This search looks for the share of Se replaced by S at which the density of NbW3Se8 (Pm) equals 6.7 g/cm³, with a tolerance of 0.1 g/cm³. The calculations are done with rev-vdW-DF2 in CP2K. Runs can be performed at 0, 12.5, 62.5, 75 and 100 % and at no other settings.

The first run, at 12.5 %, gives 8.0 g/cm³. This is too high, and one run does not show which direction to take. A second run at 75 % gives 7.1 g/cm³. The last step went the right way but not far enough. The next run, at 100 %, gives 6.7 g/cm³. The target was 6.7 g/cm³. This result is within the tolerance, so no further run is needed.